Finding the biaxial strain in the (0001) plane that gives NiAs (NiAs type) a chosen product of resistivity and mean free path

At which biaxial strain in the (0001) plane does the product of resistivity and mean free path of NiAs (NiAs type) equal 7.94 ×10⁻¹⁶ Ω m², within 0.01 ×10⁻¹⁶ Ω m²? Calculations with PBEsol in VASP 6.6.1 settle it. Only -2, -1, 0, +1 and +2 % can be used. Other settings are not available for runs.

The search starts at -2 %. The result is 8.07 ×10⁻¹⁶ Ω m². No setting lies past the one used first. That first value was too high. The search can therefore move in one direction only. It moves to -1 %, which gives 8.05 ×10⁻¹⁶ Ω m². The change helped but was not enough. A run further on, at 0 %, gives 8.02 ×10⁻¹⁶ Ω m². The last two runs suggest, on a straight line, a setting of about +2.7 %. The nearest available one is +2 %. At +2 %, the value is 7.83 ×10⁻¹⁶ Ω m². A linear estimate from the last two runs points to about +0.8 %. The closest setting that can be used is +1 %. The result there is 7.94 ×10⁻¹⁶ Ω m². That is close enough to 7.94 ×10⁻¹⁶ Ω m². No further runs are needed.